Which of these 14 crystals that contain arsenic has a mean nearest-neighbour distance of 2.3993 Å, within 0.0200 Å? I answered this with PBEsol calculations in VASP, one candidate after another.

Below are the candidates with their known mean atomic mass.

| candidate | structure | mean atomic mass (u) |
|---|---|---|
| CoAs | Cmc2_1 | 67 |
| AlGaAsP | Pmm2 | 51 |
| Sb3As4P | R3m | 87 |
| GaTlAsP | R3m | 95 |
| GaIn2Sb2As | C2 | 103 |
| Rb2SnAs2 | Ibam | 88 |
| Ga3In2SbAs4 | R3m | 86 |
| GaInAsN | I2_12_12_1 | 68 |
| Al3Ga4As7 | R3m | 63 |
| MnCuAs | Pmm2 | 64 |
| Ga3SbAs2 | P3m1 | 80 |
| Fe4SbAs | P4mm | 70 |
| Ga2InBi2As | I-4m2 | 125 |
| Al5BAs6 | Pmm2 | 50 |

For crystals that contain arsenic, earlier results suggest that the mean nearest-neighbour distance is mostly larger when the mean atomic mass is higher. I pick the next candidate with this in mind.

The first run, on Al3Ga4As7, gives 2.4538 Å.

The result is too high. Next is AlGaAsP, whose mean atomic mass is lower at 51 u, and it gives 2.3942 Å.

This crystal meets the target within the tolerance, and I stopped after two runs.